Search over strain along [0001] under uniaxial stress for Co3Ge2S2 (R-3m), target density of states near the Fermi level 0.659 states/eV per atom within 0.004 states/eV per atom, using PBEsol in VASP. The settings are limited to -2.4, -1.2, 0, +1.2 and +2.4 %.

The first setting, 0 %, gives 0.627 states/eV per atom. Below target, direction unknown. Second run at -1.2 %: 0.602 states/eV per atom. The last two points, joined by a straight line, give about +1.5 %. Closest available is +1.2 %, giving 0.661 states/eV per atom. This lies within tolerance. No further runs are needed.

Each run made so far appears below, in the order it was made.

| strain (%) | DOS within 0.2 eV of the Fermi level (states/eV per atom) |
|---|---|
| 0 | 0.627 |
| -1.2 | 0.602 |
| 1.2 | 0.661 |